The question is which of 11 crystals that contain indium has an elastic constant C11 of 251 GPa, to within 7 GPa. Candidates are calculated one after the other with PET-OMat-S in UPET. Previous calculations have determined the volume per atom of all candidates. The table gives these results.

| candidate | structure | volume per atom (Å³) |
|---|---|---|
| In3AgAs2Te2 | P-4m2 | 32.244 |
| ScIn4SbAs5N | P3m1 | 28.100 |
| Ga4InSb3As2 | R3m | 28.704 |
| Ga2InSbAs2 | P3m1 | 27.901 |
| LaIn3 | Cu3Au type | 27.583 |
| Nb6InSn | Pm-3 | 18.966 |
| ScGaIn2O6 | P-6m2 | 12.627 |
| Zr3Hf2In | P-6m2 | 23.109 |
| CrInCoCu | P4mm | 14.604 |
| In3As2P | P3m1 | 28.566 |
| InN | rock salt | 13.094 |

Earlier results for crystals that contain indium show that the volume per atom and the elastic constant C11 mostly move in opposite directions. This trend guides the choice of candidates. The search starts with Nb6InSn, which gives 151 GPa. Too low a value calls for a smaller volume per atom. The candidate ScGaIn2O6, with 12.627 Å³, is calculated next and gives 246 GPa. This is the crystal that was looked for. No further candidate needs to be examined.